Finding the biaxial strain in the (001) plane that gives Mg3Zn3Cd2O8 (Cm) the volume per atom we want

For Mg3Zn3Cd2O8 (Cm), we look for the biaxial strain in the (001) plane that brings the volume per atom to 12.892 Å³, within 0.020 Å³. Each run uses PBEsol in VASP. The runs are limited to -1.6, -0.8, 0, +0.8 and +1.6 %, and nothing in between.

We begin with +0.8 %, which gives 12.965 Å³. Right now we are too high. Here the physics helps: stretching a crystal usually gives it more volume. That points us to -0.8 %, which gives 12.810 Å³. The linear estimate from the last two runs puts the target at about +0.05 %. So we go to 0 %, the nearest setting we have, which gives 12.890 Å³. We hit the target at 0 %, with 12.890 Å³, after three runs.